This search concerns ZnSiN2 (R-3m) and its lattice thermal conductivity at 300 K. The target is 9.5 W/(m K), with a tolerance of 0.1 W/(m K). The setting to vary is the strain along [0001] under uniaxial stress, and the runs use PET-MAD-S 1.6 in UPET 0.3.1. We can run calculations at the following settings only: 0, +0.8, +1.6 and +2.4 %.

A first calculation at 0 % yields 11.2 W/(m K).

With the starting setting at the edge of what is available and its result above the target, the search can only proceed in one direction. It moves to +1.6 %, where the calculation returns 9.5 W/(m K).

This is within the tolerance of the target. The search stops here.